**Target density for NiRuSi2 (P2_1): search over strain along [001] under uniaxial stress**

For NiRuSi2 (P2_1), we look for the strain along [001] under uniaxial stress at which the density equals 7.598 g/cm³ to within 0.004 g/cm³. Each run uses MACE-MPA-0+D3(BJ) in MACE. Runs are possible only at -1.6, -0.8, 0, +0.8 and +1.6 %, so the answer is limited to these settings.

The first run, at -0.8 %, gives 7.641 g/cm³.

The value so far is too high. Since stretching a crystal usually lowers its density, the next run moves to +0.8 %. It gives 7.598 g/cm³. This is within the tolerance, so the search stops here.